A bulk modulus of 209 GPa, to within 10 GPa, is sought among 14 crystals of three elements. One candidate at a time is calculated with PBEsol in the unnamed code.

The volume per atom of each candidate is known from earlier calculations and is listed in the following table.

```
candidate  structure  volume per atom (Å³)
CaSO4         Pmn2_1                 12.76
Sn5Te4Se      I4/mmm                 30.15
Mg2Ni3B         R-3m                 11.43
ThBiSe        P4/nmm                 27.15
Ca2AuN          Cmcm                 19.12
Ta5RuW4       P4/mmm                 16.32
V2Zn3Al3        C222                 14.05
TiMoN         I4_1md                 11.80
Nb2PbC      P6_3/mmc                 16.15
PdIrSi2       P4/mmm                 13.46
V3CN2           Immm                  8.56
CsInS2        I4/mcm                 29.25
In2CdS4       spinel                 22.81
Rb2WCl6        Fm-3m                 26.57
```

The choice is guided by earlier results for crystals of three elements, in which the bulk modulus is mostly lower where the volume per atom is larger. The search is begun with Ca2AuN, for which 66 GPa is obtained. Too low a value calls for a smaller volume per atom, and V3CN2, with 8.56 Å³, is calculated next, yielding 332 GPa. By a straight line through the last two points, the target lies near a volume per atom of 13.44 Å³. PdIrSi2, with 13.46 Å³, comes closest and gives 214 GPa. This crystal is accordingly taken as the one that was looked for, and no further crystals are examined.